Finding a given longitudinal speed of sound within crystals of space group Pmmn

Among 9 crystals of space group Pmmn, one with a longitudinal speed of sound of 4.81 km/s, within 0.10 km/s, is sought. Each candidate gets a separate PET-OMAD-S calculation in UPET. The table lists the mean nearest-neighbour distance for each candidate, taken from earlier calculations.

| candidate | mean nearest-neighbour distance (Å) |
|---|---|
| Al4CuIr | 2.5036 |
| MgCdO2 | 2.1466 |
| CuIr | 2.5842 |
| HfTiN2 | 2.1474 |
| RuC2 | 1.6820 |
| Ag2PdSn | 2.7865 |
| V2O5 | 1.6885 |
| WMoSi4 | 2.5919 |
| AlAg | 2.7012 |

For crystals of space group Pmmn, earlier results show mean nearest-neighbour distance and longitudinal speed of sound mostly moving in opposite directions. A larger mean nearest-neighbour distance therefore points to a lower longitudinal speed of sound. For Ag2PdSn, the first candidate, the longitudinal speed of sound comes out as 3.85 km/s. This is too low, so the next candidate has a smaller mean nearest-neighbour distance: Al4CuIr, at 2.5036 Å. It gives 5.04 km/s. Linear estimate: a mean nearest-neighbour distance of about 2.5583 Å. Nearest remaining candidate: CuIr, at 2.5842 Å, giving 4.76 km/s. The search ends here. This crystal meets the target of 4.81 km/s.